We seek the pressure at which the lattice parameter b of Sr2TiSnO6 (Pmm2) equals 7.98 Å to within 0.01 Å. The calculations use PET-OMat-S as implemented in UPET 0.3.1. Runs are limited to 0, 2.5, 5 and 7.5 GPa, and no intermediate settings are available.

We begin at 0 GPa, which gives 8.01 Å.

So far the value is too high. It is known that pressure usually shortens the lattice parameters. The search therefore moves to 5 GPa, which gives 7.94 Å.

A linear estimate from the last two results places the target near 2.1 GPa. We therefore run at 2.5 GPa, the closest available setting, and obtain 7.98 Å.

The deviation from the target is now within the tolerance. In all, three runs were made.